The question was which of 13 crystals that contain molybdenum has a formation energy of -0.2893 eV/atom, within 0.0300 eV/atom. The formation energy was calculated with SevenNet-0 in SevenNet, for one candidate at a time. Below, each candidate is given with its mean atomic mass, which was known in advance.

| candidate | structure | mean atomic mass (u) |
|---|---|---|
| IrMo | P-3m1 | 144.1 |
| ZrTiMoN3 | I4mm | 46.2 |
| W2Mo | CdI2 type | 154.5 |
| GaMo4P2C | P-3m1 | 65.9 |
| MoSiGe | I4mm | 65.6 |
| WMoN2 | P-3m1 | 77.0 |
| Nb3MoN4 | P-6m2 | 53.8 |
| FeNi2Mo | P4/mmm | 67.3 |
| ZrTi2MoSi8 | C222 | 42.3 |
| Co2RhMo | P3m1 | 79.2 |
| NbW4MoSi8Ge4 | Amm2 | 80.0 |
| MoC | NiAs type | 54.0 |
| TaMoN2 | P-3m1 | 76.2 |

For crystals that contain molybdenum, a higher mean atomic mass has been found in earlier results to go mostly with a higher formation energy. The choice was guided by this.

1. For ZrTiMoN3, the first candidate, the formation energy came out as -1.1711 eV/atom.
2. To bring the result up, IrMo was taken next, as its mean atomic mass of 144.1 u is higher. It gave -0.0749 eV/atom.
3. To bring the result down, NbW4MoSi8Ge4 was taken next, as its mean atomic mass of 80.0 u is lower. It gave -0.3083 eV/atom.

The tolerance is met, so this is the crystal that was being looked for.